### Selection by maximum zone-centre phonon frequency without LO shift within crystals of three elements

The aim of this search is to find which of 11 crystals of three elements has a maximum zone-centre phonon frequency without LO shift of 606.33 cm⁻¹, within 20.00 cm⁻¹. The maximum zone-centre phonon frequency without LO shift is calculated for one candidate at a time with SevenNet-l3i5+D3(BJ) in SevenNet. Earlier calculations provide the mean nearest-neighbour distance for every candidate, as set out in the following table.

```json
[
  {"candidate": "SnPbBr6 (P312)", "mean nearest-neighbour distance (Å)": 2.70},
  {"candidate": "Sn4SeS7 (P3m1)", "mean nearest-neighbour distance (Å)": 2.59},
  {"candidate": "Sn3Se2S4 (C2/m)", "mean nearest-neighbour distance (Å)": 2.61},
  {"candidate": "La5AlO9 (R3)", "mean nearest-neighbour distance (Å)": 2.17},
  {"candidate": "Zn3In2Te6 (P3m1)", "mean nearest-neighbour distance (Å)": 2.70},
  {"candidate": "ZnB2I8 (P-3m1)", "mean nearest-neighbour distance (Å)": 2.30},
  {"candidate": "SnSiO4 (P2)", "mean nearest-neighbour distance (Å)": 1.73},
  {"candidate": "CdSiAs2 (I-42d)", "mean nearest-neighbour distance (Å)": 2.43},
  {"candidate": "HfPtS4 (P2/m)", "mean nearest-neighbour distance (Å)": 2.44},
  {"candidate": "MgGeO3 (C2/m)", "mean nearest-neighbour distance (Å)": 1.87},
  {"candidate": "KNbSe3 (R3m)", "mean nearest-neighbour distance (Å)": 2.67}
]
```

Among crystals of three elements, earlier results indicate that a larger mean nearest-neighbour distance mostly goes with a lower maximum zone-centre phonon frequency without LO shift. The selection of candidates is guided accordingly.

The search started from SnSiO4, for which the calculated maximum zone-centre phonon frequency without LO shift is 1027.94 cm⁻¹. Since the value exceeds the target, the next candidate was chosen with a larger mean nearest-neighbour distance. This is ZnB2I8, at 2.30 Å, and the result was 617.31 cm⁻¹. As this agrees with the target of 606.33 cm⁻¹, the crystal in question is the one sought, found after two runs.